At what biaxial strain in the (001) plane does the density of SiC (zinc blende) reach 3.14 g/cm³, within 0.01 g/cm³? Calculations with PBEsol in SIESTA 5.4.2 answer the question. Runs were possible at a fixed set of values, namely 0, +1, +2 and +3 %.

We start at 0 %. The result is 3.17 g/cm³. The value stands too high at this point. Because stretching a crystal usually lowers its density, the right move is clear. The search goes to +1 %. There it finds 3.13 g/cm³.

At +1 %, the result is 3.13 g/cm³. That meets the target of 3.14 g/cm³. The search took two runs. By interpolation, the value would hit 3.14 g/cm³ exactly at roughly +0.75 %.